**Reaching a target density in ScFeBi2O6 (R3) by adjusting the biaxial strain in the (0001) plane**

We seek the biaxial strain in the (0001) plane at which ScFeBi2O6 (R3) has a density of 7.68 g/cm³, to within 0.02 g/cm³. The answer comes from PET-OMat-S calculations run in UPET 0.3.1. Calculations are available only at -1, 0, +1 and +2 %.

The search begins at 0 %, which yields 7.58 g/cm³. So far the value is too low. The relevant fact is that stretching a crystal usually lowers its density. Accordingly, -1 % is tried next. Its result is 7.68 g/cm³. The target of 7.68 g/cm³ is thus met within the tolerance. The search ends after two runs.